Identifying, among crystals of three elements, a crystal of given minimum direct gap

The task is to find which of 8 crystals of three elements has a minimum direct gap of 1.6 eV, within 0.1 eV. The minimum direct gap is calculated for one candidate at a time with MS-B86bl in VASP 6.6.1. The calculations used structures previously relaxed with HSE06.

The candidates and their known mean atomic mass are listed below.

```
candidate         mean atomic mass (u)
ZnSiN2 (Pna2_1)                     30
Sr2TiO4 (I4/mmm)                    41
GaSiO3 (P-31m)                      29
MgSiP2 (I-42d)                      29
Cd2SeS (I-42d)                      84
BiFeO3 (R3c)                        63
ZnGeO3 (Pnma)                       37
HgZnTe2 (I-42d)                    130
```

Among crystals of three elements, a higher mean atomic mass has in earlier results mostly gone with a smaller minimum direct gap, and the choice is made accordingly. The search begins with HgZnTe2, which gives 0.2 eV. As the result lies below the target, Cd2SeS is chosen next for its lower mean atomic mass of 84 u. It yields 1.1 eV. The last two results, taken on a straight line, reach the target at a mean atomic mass of approximately 58 u. The candidate closest to this value is BiFeO3 (63 u), for which the result is 1.6 eV. This meets the target within the tolerance, and the crystal sought is thus identified.